Calculations with LDA in VASP were used to locate the strain along [100] under uniaxial stress at which the minimum direct gap of ThGeO4 (I4_1/amd) came to 4.109 eV, within 0.006 eV. The crystal structures had been relaxed with r2SCAN before these calculations. Only the settings -3, -2, -1 and 0 % were available for the calculations.

The search began at 0 %, which gave 4.129 eV.

An extreme setting was used first, and its result was too high. This left settings on one side only. Of these, -1 % was calculated next, with a result of 4.097 eV. The search ended without a match. The neighbouring settings -1 % and 0 % bracketed the target of 4.109 eV, yet both results were outside the tolerance. -1 % came closest, at 4.097 eV, and a straight line between the two results reached the target at roughly -0.6 %.